This search covers 12 crystals that contain selenium. The aim is a Debye temperature of 133 K, with a tolerance of 4 K, and the Debye temperature is computed with PET-OMAD-S in UPET 0.3.1 for one candidate at a time.

The candidates and their known mean atomic mass are listed in the table.

\begin{tabular}{lrr}
\hline
candidate & structure & mean atomic mass (u) \\
\hline
KNa7Se4 & P-43m & 43.0 \\
BeCd2TeSe2 & P3m1 & 86.6 \\
MgZnSe2 & R3m & 61.9 \\
Zn3Te2Se & P3m1 & 88.4 \\
Zn2CdSe3 & I-4m2 & 80.0 \\
Mg2Hg2Te3Se & Fmm2 & 113.9 \\
Mg5HgSe2S4 & Cm & 50.7 \\
Hg5Te2Se3 & R3m & 149.5 \\
ZnHgSnSe3S & P1 & 93.4 \\
LiGaSe2 & I-42d & 58.7 \\
Pb4Te2SeS & C2/m & 149.4 \\
AgSbSeS & R3m & 85.2 \\
\hline
\end{tabular}

A useful guide comes from earlier results for crystals that contain selenium: where the mean atomic mass is higher, the Debye temperature is mostly lower. We started with KNa7Se4, which gives 230 K. The result is above the target, which points to a crystal with a higher mean atomic mass. Next is Pb4Te2SeS (149.4 u), giving 187 K. Since the value is too high, we picked Hg5Te2Se3, which has a higher mean atomic mass of 149.5 u. The result is 132 K. This is within the tolerance, so this crystal is the one sought.